# The minimum direct gap of crystals that contain aluminium and the search for a target value

For 10 crystals that contain aluminium, a minimum direct gap of 0.365 eV is sought, within 0.070 eV. One candidate at a time is calculated, using PW91 in SIESTA. For each candidate, formation energy has already been calculated. The results are given in the table.

```
candidate           formation energy (eV/atom)
Al7As2P3N2 (Imm2)                        −0.67
Al2GaSb2As (Pm)                          −0.27
ZrAl2PbO6 (P4/mmm)                       −2.71
Sc2Al3GaN6 (P3m1)                        −1.46
Sc2AlBiO6 (R32)                          −2.69
AlGaInP3 (P3m1)                          −0.42
Sc5Al2N7 (I-4m2)                         −1.76
YAlN2 (R-3m)                             −1.51
Al6SbAs2P3 (P3m1)                        −0.51
AlGaInN3 (P3m1)                          −0.66
```

Earlier results for crystals that contain aluminium show that those with a higher formation energy mostly have a smaller minimum direct gap. This is used to guide the choice.

The first choice is Sc5Al2N7, with a result of 2.133 eV.

Too high a value is found. Next comes AlGaInP3, whose formation energy is higher, at −0.42 eV/atom. The result is 0.951 eV.

The result is too high. A higher formation energy is therefore sought. Al2GaSb2As is chosen (−0.27 eV/atom), and it gives 0.356 eV.

This crystal meets the requirement. The search is finished after three runs.